## Finding the strain along [0001] under uniaxial stress that gives ZnS (wurtzite) a chosen band gap

Let's find the strain along [0001] under uniaxial stress at which the band gap of ZnS (wurtzite) hits 2.04 eV, within 0.01 eV. We use Elk 10.4.9 with PBE for each run. Keep in mind that runs are possible only at -0.5, 0, +0.5 and +1 %, and at no other setting.

Starting at 0 %, we get 2.07 eV. The value is above the target, and one point doesn't show us the direction. A second run at +1 % gives 2.01 eV. If we draw a straight line through the last two points, it hits the target near +0.50 %. So we run at +0.5 %, the closest available setting, and get 2.04 eV. That falls within the tolerance, so we are done.

Laid out in order, the runs look like this.

| strain (%) | band gap (eV) |
|---|---|
| 0 | 2.07 |
| 1 | 2.01 |
| 0.5 | 2.04 |